Searching crystals that contain tin for a wanted Debye temperature

We look for a Debye temperature of 748.28 K, within 10.00 K, among 16 crystals that contain tin, calculating one candidate at a time with PBEsol in VASP 6.6.1.

The table below lists the mean nearest-neighbour distance of every candidate, taken from earlier calculations.

| candidate | structure | mean nearest-neighbour distance (Å) |
|---|---|---|
| SiGeSn6 | P-4m2 | 2.6935 |
| GeSn3S4 | R3m | 2.6451 |
| W3SnO8 | Immm | 1.9978 |
| HfZn2SnO6 | R3 | 2.0002 |
| ZnSn3S4 | Pm-3m | 2.7946 |
| GeSn | P3m1 | 2.6094 |
| LaSn2Pb | P4/mmm | 3.3819 |
| Zn3SnTe4 | Pm-3m | 2.9165 |
| CaSn | Cmcm | 3.0619 |
| CoRu2Sn | Heusler | 2.6462 |
| Si2SnC3 | P6_3mc | 1.9181 |
| SrCaSn2O6 | P4/mmm | 2.1877 |
| TiSnO3 | P4mm | 1.9526 |
| ZnAg6Sn | Pmm2 | 2.8418 |
| SiGe3Sn2 | P3m1 | 2.5236 |
| SiSn7 | P-43m | 2.7094 |

In earlier results for crystals that contain tin, the Debye temperature mostly falls as the mean nearest-neighbour distance rises, so a larger mean nearest-neighbour distance points to a lower Debye temperature. This guides our choice.

First comes SiGe3Sn2: 297.83 K. This lies below the target. A crystal with a smaller mean nearest-neighbour distance comes next, namely Si2SnC3 (1.9181 Å), and the result is 754.61 K. That matches 748.28 K closely enough, and we have found our crystal.